Looking through films with (001) faces for the ionisation energy we are after

The search runs over 9 films with (001) faces. The target ionisation energy is 7.14 eV, within 0.20 eV. One candidate at a time gets an LAK calculation in VASP. The geometries were fixed in advance. They had been relaxed with PBE. From earlier calculations, we already know the band gap of each candidate. Here they are.

| candidate | crystal structure | film | band gap (eV) |
|---|---|---|---|
| Sc2AlN3(001) | Immm | 9.2 Å | 1.217 |
| KClO4(001) | – | 7 Å, O at the surface | 6.179 |
| SiO2(001) | P4_12_12 | 8.9 Å | 3.987 |
| LuNbO4(001) | P2_1 | 5.3 Å | 2.731 |
| SnO2(001) | I4_1/amd | 15.6 Å | 0.374 |
| TiO2(001) | C2/m | 6.3 Å | 3.066 |
| AlPO4(001) | P2_1 | 13.5 Å | 4.968 |
| Ag2SO4(001) | Fddd | 15.3 Å | 1.667 |
| Ge(001) | diamond | 17.3 Å, H-capped | 1.063 |

Here is a rule of thumb for films with (001) faces. When the band gap is larger, the ionisation energy is mostly higher, too. Earlier results support this, and we use it to choose.

We calculate Ge(001) first and get 4.70 eV.

We fell short. So we pick SiO2(001), which has a larger band gap of 3.987 eV. The result is 8.47 eV.

A linear estimate from the last two points says the band gap should be about 2.955 eV. The closest remaining candidate is TiO2(001), with 3.066 eV. Its result is 7.28 eV.

That result falls inside the tolerance. The search ends here with this crystal, after three runs.